Biaxial strain in the (001) plane and the minimum direct gap of In2Cd3GeO8 (Cm)

The aim is to find the biaxial strain in the (001) plane at which the minimum direct gap of In2Cd3GeO8 (Cm) reaches 0.463 eV, within 0.005 eV. This is determined by calculations with PBE in GPAW 26.7.0. The admissible settings for a run are limited to 0, +0.75, +1.5 and +2.25 %.

At 0 %, the first run yields 0.494 eV.

At the limit of the range the value obtained was higher than required. The search therefore moves inward to +1.5 %, for which the calculation gives 0.432 eV.

Drawing a straight line through the two latest results gives about +0.75 % for the target. The run is made at +0.75 %, the nearest available setting, and yields 0.464 eV.

With 0.464 eV at +0.75 %, the target is met after three runs.